Pressure and the mean nearest-neighbour distance of InTe (rock salt)

The task for InTe (rock salt) is to find the pressure that brings its mean nearest-neighbour distance to 3.0582 Å, within 0.0060 Å, using PET-OMat-S calculations in UPET 0.3.1. Only 0, 1.5, 3, 4.5 and 6 GPa are available as settings for the runs.

A first run is made at 0 GPa and gives 3.1463 Å. Result too high at this point. It is known that pressure usually brings the atoms closer together. Following that, 3 GPa was tried and gave 3.0776 Å. From the last two runs, a linear estimate gives roughly 3.8 GPa. The closest setting that can be run is 4.5 GPa, and it yields 3.0542 Å. That is within tolerance, so the search stops here.